The lattice parameter a of Ga2Cu2Se3S (C2) as a function of the pressure

Which pressure brings the lattice parameter a of Ga2Cu2Se3S (C2) to 12.084 Å, within 0.009 Å, was established by successive r2SCAN+rVV10 calculations with the unnamed plane-wave code. Only the settings 0, 1, 2, 3 and 4 GPa can be examined, as the runs are restricted to these values.

The search begins at 0 GPa, where the value is 12.183 Å. Because pressure usually shortens the lattice parameters, a result that is too high points to the side of the range where 2 GPa lies, and the run at that setting gave 12.084 Å. This lies within the tolerance, and the search ended there.